Search among crystals that contain tungsten for a crystal with a specified density of states near the Fermi level

To identify a crystal with a density of states near the Fermi level of 0.56 states/eV per atom (tolerance 0.03 states/eV per atom) among 15 crystals that contain tungsten, PBE calculations were run in FLEUR MaX-R8.1 for one candidate at a time. Prior to these calculations, the structures were relaxed with PBEsol. The table below lists the mean atomic mass, known in advance for each candidate.

| candidate | structure | mean atomic mass (u) |
|---|---|---|
| WMo7 | Im-3m | 107 |
| TaWCN | P4/mmm | 98 |
| TiWSi4 | F222 | 57 |
| FeNiW4B4 | C2/m | 89 |
| TaW2 | CdI2 type | 183 |
| Sr2CoWO6 | Fm-3m | 51 |
| TiW2 | I4/mmm | 139 |
| ZrWSi | Ima2 | 101 |
| Ta2WN3 | P-6m2 | 98 |
| MnW | R-3m | 119 |
| NbWBr2N2 | P-6m2 | 77 |
| HfTaWN3 | Imm2 | 98 |
| CoW | WC type | 121 |
| RuWMo2 | Heusler | 119 |
| Ru3W | Cu3Au type | 122 |

Among crystals that contain tungsten, earlier results showed that the density of states near the Fermi level was mostly higher where the mean atomic mass was higher, and candidates were chosen accordingly. A first calculation for TiW2 yielded a density of states near the Fermi level of 0.94 states/eV per atom. As the last result was too high, the search moved to a lower mean atomic mass and took ZrWSi (101 u), giving 0.54 states/eV per atom. This crystal was therefore the one sought, and the search ended.